## Finding the shear strain between [1-100] and [0001] that gives HfBe5 (P6/mmm) a target mean nearest-neighbour distance

We run Quantum ESPRESSO with PBE at several values of the shear strain between [1-100] and [0001] until the mean nearest-neighbour distance of HfBe5 (P6/mmm) lies within 0.002 Å of 2.225 Å. Runs are possible only at 0, +1.5, +3 and +4.5 %, and the search therefore stays within this set.

The first run, at 0 %, gives 2.237 Å. The first run uses the outermost setting and returns a value that is too high, so every remaining candidate lies on one side of it. The next run uses +3 % and gives 2.216 Å.

Drawing a straight line through the last two results, we expect the target at about +1.7 %. The run at +1.5 %, the nearest setting, yields 2.226 Å. The result meets the target of 2.225 Å within the tolerance, so the search stops here.